The question is at which share of Te replaced by S the density of Zn2TeSe (P2) reaches 5.4 g/cm³, to within 0.1 g/cm³. We answer it by calculation with PBEsol in VASP. It is worth stating the constraint explicitly: the only settings available for runs are 0, 33.3, 66.7 and 100 %.

Starting at 33.3 %, we find 6.0 g/cm³. The result lies above the target, and one run alone does not tell us the direction. At 66.7 % we get 5.7 g/cm³. Since the change went the right way but not far enough, the next run is at 100 %. It gives 5.4 g/cm³. That lies within the tolerance of the target, so the search ends here.